**Search over biaxial strain in its plane for the target film height of SnSb2Te4 (single layer)**

At which biaxial strain in its plane does the film height of SnSb2Te4 (single layer) reach 10.889 Å, within 0.020 Å? We answer this with PBEsol calculations in GPAW. Our setup supports runs at -1, 0, +1 and +2 % only.

We start at 0 % and obtain 11.002 Å.

Too high, and with only one run the right direction is unclear, so we probe +2 %, which returns 10.784 Å.

A straight line through the last two runs reaches the target at about +1.0 %. The nearest available setting is +1 %, which gives 10.893 Å.

With the result inside the tolerance around the target of 10.889 Å, the search finishes after three runs.